**Finding the strain along [0001] under uniaxial stress that gives GaAlAs2 (R3m) a chosen maximum zone-centre phonon frequency without LO shift**

For GaAlAs2 (R3m), I searched for the strain along [0001] under uniaxial stress that gives a maximum zone-centre phonon frequency without LO shift of 347.7 cm⁻¹ within 0.5 cm⁻¹, using calculations with PBEsol in GPAW. Only 0, +1.2, +2.4 and +3.6 % could be used as settings in my runs.

For a starting point I chose +1.2 %. This gave 352.2 cm⁻¹.

Since the result was too high and a single run did not show the direction, I ran a second calculation at +3.6 %, which gave 347.4 cm⁻¹.

The result is within the tolerance, which ended the search after two runs.